## Tuning the volume per atom of ZnAg6Si (Pmm2) by varying the biaxial strain in the (001) plane

The question was at which biaxial strain in the (001) plane ZnAg6Si (Pmm2) would have a volume per atom of 17.37 Å³, to within 0.02 Å³. Calculations with PET-OMat-S in UPET were used to answer it. Because runs were possible at 0, +0.75, +1.5 and +2.25 % only, the search was restricted to this set of settings.

The first setting tried was +2.25 %, and the result was 17.41 Å³. At this point the value was too high. From physics, stretching a crystal usually gives it more volume. Following this, +0.75 % was run next and gave 17.21 Å³. The results at +0.75 % and +2.25 % were on either side of the target, so a run was made at +1.5 % in between. It gave 17.30 Å³. Although the target of 17.37 Å³ fell between the results of +1.5 % and +2.25 %, neither of these neighbouring settings came within the tolerance, so the search found no setting. The nearest result was 17.41 Å³, obtained with +2.25 %. Linear interpolation placed the target at roughly +1.98 %.